## Dependence of the density of SrO (rock salt) on the share of Sr replaced by Ca and search for a target value

The aim is to identify the share of Sr replaced by Ca for which the density of SrO (rock salt) equals 4.695 g/cm³ to within 0.080 g/cm³. This is addressed by calculations with the unnamed code at the r2SCAN level. Runs are possible at 0, 25, 50, 75 and 100 % only, and no other settings were considered.

A first run at 0 % gives 5.010 g/cm³. Since the value at the extreme setting used first was too high, the search was continued on the only remaining side, with 50 %. A value of 4.253 g/cm³ was obtained. Assuming a linear dependence between the last two points, the target would be reached at about 21 %. At 25 %, the nearest setting available, 4.643 g/cm³ is obtained. The result therefore agrees with the target of 4.695 g/cm³ within the tolerance, so no further runs were made. In total, three runs were required.